**Finding the biaxial strain in the (0001) plane that gives BaVSe3 (P6_3/mmc) the wanted mean nearest-neighbour distance**

The aim here is to find the biaxial strain in the (0001) plane at which BaVSe3 (P6_3/mmc) has a mean nearest-neighbour distance of 2.7325 Å, within 0.0020 Å. The calculations use PBE in GPAW 26.7.0. We only have calculations at -3, -1.5, 0, +1.5 and +3 %, so those are the settings to choose from.

A first calculation at 0 % comes out at 2.7195 Å.

So far the result is too low. We know that stretching a crystal usually moves its atoms apart, so the search moves to +1.5 %. That run gives 2.7317 Å. This is close enough to the target of 2.7325 Å, and the search ends after two runs.